## Finding the right biaxial strain in its plane for a chosen film height in WTe2 (single layer)

We want the biaxial strain in its plane at which WTe2 (single layer) has a film height of 3.59 Å, to within 0.01 Å, and we find it with PBE calculations in Quantum ESPRESSO. Results can be obtained for -1.5, -0.75, 0, +0.75 and +1.5 % and nothing in between.

To begin with, a run at 0 % gives 3.64 Å. That is too high, and a single run does not show which way to go, so the next run is at +0.75 %. It gives 3.61 Å.

The last two runs, joined by a straight line, reach the target at roughly +1.25 %. So the next run is at +1.5 %, the nearest setting available, giving 3.59 Å. That is close enough, and the search ends.